# Progress report: biaxial strain in the (001) plane and the density of LaLuAl2O6 (I-42m)

The question for LaLuAl2O6 (I-42m) is at which biaxial strain in the (001) plane its density reaches 7.23 g/cm³, within 0.02 g/cm³. I am answering it with MACE-MPA-0 calculations in MACE. Runs are possible only at 0, +1, +2 and +3 %, so the answer has to come from these settings.

I started at +1 %, which gives 7.18 g/cm³.

The value so far was too low. Since stretching a crystal usually lowers its density, I moved to 0 %, on the side this points to, and obtained 7.27 g/cm³. I found no setting that works. The target of 7.23 g/cm³ falls between the results for 0 % and +1 %, and there is no available setting between these two. Both results miss the tolerance. The closest is 0 %, at 7.27 g/cm³. Interpolating linearly, I estimate that the target would be reached at about +0.4 %.